At what pressure does the lattice parameter a of SrSnBr4 (P4/nmm) come to 5.4984 Å, within 0.0090 Å? This is answered by calculations with optB88-vdW, carried out in SIESTA 5.4.2. The settings covered by the runs are 0, 1, 2, 3 and 4 GPa. No other settings can be checked with this data.

Starting at 0 GPa, the calculation gives 5.5951 Å.

The current value is too high, and pressure usually shortens the lattice parameters. The search therefore moves to 2 GPa, which gives 5.4950 Å.

This meets the target of 5.4984 Å within the tolerance. The search took two runs in total.

An interpolation between the runs puts the setting for exactly 5.4984 Å at about 1.93 GPa.